# Finding the biaxial strain in the (0001) plane at which Al2O3 (R-3c) reaches a set minimum direct gap

Sought is the biaxial strain in the (0001) plane that brings the minimum direct gap of Al2O3 (R-3c) to 7.36 eV, to within 0.03 eV, as calculated with LAK in VASP 6.6.1. The crystal structures were relaxed beforehand with another method, PBE. Only the following settings are available: -3.6, -2.4, -1.2 and 0 %.

A first calculation at −2.4 % yields 7.58 eV.

That is too high, and one run alone does not show which way to go, so a second run is made at −3.6 %. It gives 7.76 eV.

A straight line through the last two runs reaches the target at about −0.9 %. The nearest available setting is −1.2 %, which gives 7.37 eV.

The search therefore ends here, after three runs, with a result close enough to 7.36 eV.